### Tuning the density of RbCd4As3 (R-3m) by share of As replaced by P

I searched for the share of As replaced by P that gave RbCd4As3 (R-3m) a density of 5.08 g/cm³ within 0.03 g/cm³, calculating each setting with SevenNet-l3i5 in SevenNet. The set of settings open to calculation was 0, 16.7, 50, 83.3 and 100 %, and nothing else.

I started at 16.7 %, which gave 5.44 g/cm³. Too high, and one point was not enough to know the direction. A second run at 0 % gave 5.55 g/cm³. A straight line through the last two runs reached the target at about 71 %. The nearest available setting was 83.3 %, which gave 5.06 g/cm³. That was within the tolerance of the target, so the search stopped there.